It was to be found at which biaxial strain in the (001) plane the density of GaAs (zinc blende) comes to 5.400 g/cm³, within 0.009 g/cm³. For this, calculations were run with bond-order in LAMMPS. The settings at which runs are possible are limited to -3, -2, -1 and 0 %.

A first run was made at 0 % and gave 5.287 g/cm³. It is known that stretching a crystal usually lowers its density. With the current value too low, the search was therefore moved to −1 %, where 5.346 g/cm³ was found.

A linear estimate from the last two runs puts the target at about −1.9 %, so the nearest setting available, −2 %, was used next. It gave 5.406 g/cm³. The tolerance is met by this value, so the search was concluded.